**The biaxial strain in the (0001) plane at which SiC (wurtzite) attains a specified mean nearest-neighbour distance**

For SiC (wurtzite), the question is which biaxial strain in the (0001) plane yields a mean nearest-neighbour distance of 1.8727 Å, within 0.0010 Å. The answer is sought through PBEsol calculations performed with VASP. The admissible settings are limited to -0.8, 0, +0.8 and +1.6 %.

Starting at 0 %, the value obtained is 1.8843 Å. At this stage the result is too high. It is known that stretching a crystal usually moves its atoms apart. The search therefore moves to -0.8 %, where the value is 1.8732 Å. This lies within the tolerance, and the search ends here.